This search aimed to find the pressure that brings the density of GeO2 (rutile) to 6.19 g/cm³, within 0.02 g/cm³. All runs used PBEsol in VASP 6.6.1. Runs were only possible at 0, 3, 6, 9 and 12 GPa.

Starting at 12 GPa, we obtained 6.44 g/cm³. Because pressure raises the density and the last result was too high, the next setting followed directly: 6 GPa. Its run gave 6.30 g/cm³. A straight line through the last two runs reached the target at about 1.3 GPa. The nearest available setting was 0 GPa, which gave 6.14 g/cm³. Following a straight line through the last two points, the target should be reached near 1.9 GPa. We used 3 GPa, the nearest available setting, and obtained 6.22 g/cm³. Results for 0 GPa and 3 GPa, two neighbouring settings, enclosed the target of 6.19 g/cm³. Both lay outside the tolerance, so the search stopped without a match. Of the two, 3 GPa was closer with 6.22 g/cm³, and a linear estimate put the target at about 1.9 GPa.